### Finding the biaxial strain in the (001) plane at which InAg2IN2 (I-4m2) reaches a target volume per atom

At which biaxial strain in the (001) plane does the volume per atom of InAg2IN2 (I-4m2) reach 17.32 Å³, within 0.01 Å³? We answer this with PBEsol calculations in Quantum ESPRESSO. The available settings are 0, +0.5, +1 and +1.5 %. Runs at any other setting are not possible.

We begin with +1 % and obtain 17.41 Å³. With the value too high, and knowing that stretching a crystal usually gives it more volume, we choose 0 %. This run gives 17.23 Å³. A linear estimate puts the target at about +0.50 %. We choose the nearest setting, +0.5 %. The run gives 17.32 Å³. The value matches 17.32 Å³ within the tolerance, and no further run is needed.